### Tuning the mean nearest-neighbour distance of ReMoS4 (single layer) through the biaxial strain in its plane

For ReMoS4 (single layer), the goal is a mean nearest-neighbour distance of 2.3727 Å within 0.0010 Å, and PBEsol calculations in Quantum ESPRESSO 7.5 are used to find the biaxial strain in its plane that achieves it. Only the settings 0, +1.5, +3 and +6 % were available for the calculations, and any answer must be drawn from them.

Starting at 0 %, the calculation returns 2.3681 Å. The value so far was too low. Because stretching a crystal usually moves its atoms apart, the next run used +1.5 %, which gave 2.3723 Å. This meets the target of 2.3727 Å within the tolerance, and the search stops.